Search over biaxial strain in the (001) plane for a chosen in-plane stress of ZrHfTi2Si8 (Amm2)

Which biaxial strain in the (001) plane brings the in-plane stress of ZrHfTi2Si8 (Amm2) to 3.243 GPa, give or take 0.700 GPa? The answer comes from r2SCAN calculations in the unnamed plane-wave code. Results are available for -2, -1, +1 and +2 %, and nowhere in between.

A first calculation at -2 % yields -6.977 GPa.

It is known that more stretching needs more tensile stress. With the current value too low, the next setting is -1 %, and it gives -3.356 GPa.

The last two runs, joined by a straight line, point to about +0.8 %. The nearest setting available is +1 %, and it gives 3.122 GPa.

That is within the tolerance. The setting sought is +1 %, with 3.122 GPa, found after three runs.

Each run mentioned so far is given below, in order of execution.

| strain (%) | in-plane stress (GPa) |
|---|---|
| -2 | -6.977 |
| -1 | -3.356 |
| 1 | 3.122 |